Among 12 crystals that contain aluminium, the aim is one with a formation energy of -3.06 eV/atom, within 0.10 eV/atom. Candidates are calculated one after another with SevenNet-0 in SevenNet 0.13.0.

The mean nearest-neighbour distance for each candidate, from earlier calculations:

```
candidate           mean nearest-neighbour distance (Å)
GaAlSb2 (P-4m2)                                    2.70
Ca2TaAlO6 (P4/mmm)                                 2.06
NbMnAlCo (F-43m)                                   2.59
Al2CoIr (P4/mmm)                                   2.52
ScAl3O6 (R3)                                       1.90
Al4SbAsP2 (P-42m)                                  2.44
Al4CuRu (P4/mmm)                                   2.54
Al4Ni3Pd (P4/mmm)                                  2.52
Ti4AlRu5 (P4/mmm)                                  2.62
Al2Ga3InN6 (Cm)                                    1.94
LaLuAl2O6 (Imm2)                                   1.99
YScAl2O6 (R3)                                      1.95
```

Earlier results for crystals that contain aluminium point to a rule that holds for most of them: a larger mean nearest-neighbour distance goes with a higher formation energy. The candidates were picked on that basis.

The first candidate is Al4SbAsP2, with a formation energy of -0.46 eV/atom.

Too high. I moved to a smaller mean nearest-neighbour distance with ScAl3O6 (1.90 Å), which gives -3.14 eV/atom.

This is the crystal in question. The search is finished after two runs.